# Selecting a candidate by minimum direct gap from crystals of three elements

Using VASP 6.6.1 with rSCAN, 9 crystals of three elements are screened one at a time for a minimum direct gap of 1.983 eV, within 0.100 eV.

Known values of the volume per atom, from earlier calculations, are as follows.

| candidate | volume per atom (Å³) |
|---|---|
| TaBiO4 (Cmcm) | 14.06 |
| ScInN2 (P-4m2) | 15.01 |
| Zn2TeS (P3m1) | 23.92 |
| TiSnO4 (Pnc2) | 11.12 |
| Pb5SeS4 (I4/mmm) | 26.96 |
| Sc2GaN3 (P-3m1) | 10.73 |
| Al4As3P (Amm2) | 22.22 |
| LaYO3 (P3m1) | 14.93 |
| VCoSi (half-Heusler) | 12.95 |

Guided by earlier results for crystals of three elements, where a larger volume per atom mostly came with a smaller minimum direct gap, the search picks candidates accordingly. A first calculation for TaBiO4 returns 3.197 eV. With the result too high, the search moves to Al4As3P, whose volume per atom is 22.22 Å³, a larger value. It yields 1.744 eV. Since the result falls short, ScInN2 is chosen for its smaller volume per atom of 15.01 Å³. Result: 2.297 eV. Search status: closed without a match. Based on the results so far and the rule guiding the search, the wanted crystal should have a volume per atom between 15.01 Å³ and 22.22 Å³. None of the untried candidates falls in that range. The closest result was that of Al4As3P, at 1.744 eV.